Finding a crystal with a given elastic constant C12 among crystals of space group I-42d

This search runs through 12 crystals of space group I-42d, one calculation at a time, until one has an elastic constant C12 of 39.6 GPa, within 5.0 GPa. All calculations use PBE in VASP.

The starting point is the mean nearest-neighbour distance of each candidate, which earlier calculations have already supplied:

| candidate | mean nearest-neighbour distance (Å) |
|---|---|
| LiInSe2 | 2.59 |
| CdZnS2 | 2.42 |
| SiSnC2 | 1.98 |
| BeSiAs2 | 2.30 |
| LiInTe2 | 2.79 |
| LiInS2 | 2.46 |
| CoCl2 | 2.26 |
| SiS2 | 2.15 |
| SiPbC2 | 2.01 |
| ZnCdSe2 | 2.54 |
| GeSiC2 | 1.92 |
| Si2PbN4 | 1.81 |

In earlier results for crystals of space group I-42d, the mean nearest-neighbour distance and the elastic constant C12 have mostly moved in opposite directions, so that a larger mean nearest-neighbour distance meant a lower elastic constant C12. The search follows this trend.

1. The calculation for GeSiC2, the first candidate, gives 113.5 GPa.
2. The result is above the target. Turning to a crystal with a larger mean nearest-neighbour distance, we pick CdZnS2 (2.42 Å) and get 52.0 GPa.
3. Joining the last two results with a straight line points to a mean nearest-neighbour distance near 2.52 Å. The closest remaining candidate is ZnCdSe2, at 2.54 Å, which yields 42.8 GPa.

The search stops at ZnCdSe2, whose result of 42.8 GPa meets the target, after three runs.